ZnGeN2 (R-3m): setting the Young's modulus through the choice of biaxial strain in the (0001) plane

The question is at which biaxial strain in the (0001) plane the Young's modulus of ZnGeN2 (R-3m) reaches 242.9 GPa, within 2.0 GPa. I approached it with PBEsol calculations in Quantum ESPRESSO. Calculations can only be run at the following settings: -1, -0.5, 0, +0.5 and +1 %.

At 0 %, the calculation gives 263.7 GPa. Because the result is too high and the trend is not yet known, I ran a second calculation at +0.5 %. The result was 253.8 GPa. A straight line through the last two runs reaches the target at about +1.05 %. The nearest available setting is +1 %, which gave 243.6 GPa. This lies within the tolerance, so the search ends here.